We seek the strain along [1-100] under uniaxial stress at which the density of Pd3P2S8 (P-3m1) equals 3.62 g/cm³ to within 0.01 g/cm³. The calculations use rev-vdW-DF2 as implemented in CP2K. Runs are limited to -3, -1.5, 0, +1.5 and +3 %, and no intermediate settings are available.

The initial calculation at 0 % yields 3.58 g/cm³.

Physically, stretching a crystal usually lowers its density. As the value so far is too low, the next run was made with -3 %, which yields 3.62 g/cm³. This lies within the tolerance, and the search is complete after two runs in total.